**Finding the pressure that gives Li2HfPbSe4 (Pmm2) a chosen density**

We look for the pressure at which the density of Li2HfPbSe4 (Pmm2) reaches 6.983 g/cm³, within 0.020 g/cm³, using PBEsol in Quantum ESPRESSO 7.5. Any run has to use one of 0, 1, 2 and 3 GPa.

First, at 0 GPa: 6.495 g/cm³. The value so far is too low. Since pressure raises the density, the next run uses 2 GPa, which gives 6.841 g/cm³. Next, a linear estimate: about 2.8 GPa. The nearest available setting is 3 GPa, and it gives 6.993 g/cm³. This lies within the tolerance of the target, so the search ends after three runs.